**AlRh (CsCl type): choosing the pressure to obtain a given Fermi velocity**

At what pressure does the Fermi velocity of AlRh (CsCl type) come to 5.30 ×10⁵ m/s, within a tolerance of 0.01 ×10⁵ m/s? This is settled by calculations at the LDA level in SIESTA. Calculations are, however, available only at 0, 1.5, 3 and 6 GPa, so the answer must be drawn from these settings alone.

The calculation at 0 GPa returns 5.18 ×10⁵ m/s. At the extreme setting tried first, the value came out too low. This leaves only the settings on one side of it, and of these 3 GPa is the next to be tried, yielding 5.30 ×10⁵ m/s. As this is within the tolerance of the target, the search is complete, having required two runs in all.